Which share of Se replaced by Te gives HgSe (zinc blende) a lattice parameter a of 6.272 Å, to within 0.020 Å? This is determined by calculations with PBE in VASP. Runs are possible at 0, 25, 50, 75 and 100 % only.

Run 1, at 25 %: 6.369 Å. The value is too high, and a single point gives no direction. A second run at 0 % gives 6.271 Å. This is within the tolerance, and the search ends after two runs. An interpolation between the runs gives about 0.3 % for exactly 6.272 Å.